The aim is to find the share of In replaced by Al at which the lattice parameter a of In2O3 (R-3c) reaches 4.892 Å, within 0.040 Å. This is determined by calculations with LDA in ABINIT. Calculations are available only at the following settings: 0, 25, 50, 75 and 100 %.

Starting at 100 %, the value obtained is 4.716 Å. At the extreme setting used first, the computed value is too low. The remaining settings lie on a single side, and 75 % is taken next. It gives 4.906 Å. The result matches the target within the tolerance, and the workflow stops after two runs.